We asked at which pressure the mean nearest-neighbour distance of C (diamond) reaches 1.5305 Å, to within 0.0010 Å, and answered this with non-SCC DFTB calculations in DFTB+. Only the settings 0, 5, 10, 15 and 20 GPa are accessible in these calculations.

Starting at 0 GPa, we obtain 1.5453 Å. At this point the value is too high. It is known that pressure usually brings the atoms closer together. Following this, we chose 5 GPa, which gives 1.5401 Å.

Fitting a straight line to the last two points gives an estimate of about 14.2 GPa. The next run is at the nearest available setting, 15 GPa, and gives 1.5305 Å. That result lies within the tolerance, so the search stops after three runs.

The following table gives the complete list of runs, kept in the order in which they were done.

```
pressure (GPa)  mean nearest-neighbour distance (Å)
0                                            1.5453
5                                            1.5401
15                                           1.5305
```